Searching crystals of space group C2/m for a wanted density

The question is which of 14 crystals of space group C2/m has a density of 8.3 g/cm³, within 0.2 g/cm³. The density is calculated with PBEsol in VASP 6.6.1, one candidate at a time.

The candidates and their known mean atomic masses are as follows.

```
candidate    mean atomic mass (u)
Al                           27.0
SnO2                         50.2
WSeS                         98.3
Mg2C3                        16.9
NbSb2                       112.1
Mg9Bi2Sb4                    74.9
Ga2O3                        37.5
K                            39.1
In2Ge2O7                     44.3
GaP                          50.3
MoS2                         53.4
Ba4ZrHf3O12                  68.4
La2Y4O9                      51.8
TiO                          31.9
```

In earlier results for crystals of space group C2/m, the density was mostly higher where the mean atomic mass was higher. I took this as the guide for the search.

Mg9Bi2Sb4 comes first. The calculation gives 4.7 g/cm³. The result is below the target, so I took NbSb2, with a higher mean atomic mass of 112.1 u. It gives 8.4 g/cm³. So this crystal is the one that was wanted, and no further candidates need to be checked.